### The pressure at which FeCo2Ni3 (C2/m) attains a chosen volume per atom

Here the question is at which pressure the volume per atom of FeCo2Ni3 (C2/m) comes to 10.1 Å³ (within 0.1 Å³). Calculations with PBEsol in the unnamed plane-wave code provide the answer. Runs are available at 0, 5, 10 and 20 GPa and at no other settings.

Our first calculation was done at 0 GPa. It yields 10.5 Å³. The value so far is too high. Since pressure lowers the volume per atom, the next run moved to 10 GPa, which gave 10.1 Å³. The result falls within the tolerance, so this setting is the one we keep.